The question is which of 8 crystals of two elements reaches a shear modulus of 15.2 GPa, with a tolerance of 1.0 GPa. Candidates are calculated individually with SevenNet-0 in SevenNet.

The mean nearest-neighbour distance of each candidate is known from earlier calculations and is listed below.

| candidate | structure | mean nearest-neighbour distance (Å) |
|---|---|---|
| Si7Sn | P-4m2 | 2.3918 |
| Co3Pd | Imm2 | 2.5124 |
| YPb3 | Cu3Au type | 3.4589 |
| ScAl | CsCl type | 2.9297 |
| Nb3Ni | Pm-3n | 2.6284 |
| ZrMn2 | cubic Laves | 2.6303 |
| TiCu | C2/m | 2.4848 |
| CaTe3 | P4/mmm | 3.1714 |

The candidates are crystals of two elements. For such crystals of two elements, earlier results link a larger mean nearest-neighbour distance with a lower shear modulus in most cases. The choice relies on this link.

The search starts with Nb3Ni, which gives 40.8 GPa. The value exceeds the target, so the search moves to a larger mean nearest-neighbour distance. CaTe3, at 3.1714 Å, gives 14.6 GPa. This crystal meets the target, which ends the search.